The target is a mean nearest-neighbour distance of 3.0467 Å for Cs2CdPbBr6 (Fm-3m), within 0.0030 Å, and the setting to find is the biaxial strain in the (001) plane. The runs used PBE+D3(BJ) in CP2K. The available settings for runs are -2, -1, 0, +1 and +2 %, and no others.

Run one, at +1 %: 3.0541 Å.
The value so far is too high. Since stretching a crystal usually moves its atoms apart, the next run was 0 %, which gave 3.0471 Å.
That is within the tolerance of the target, so the search ends here.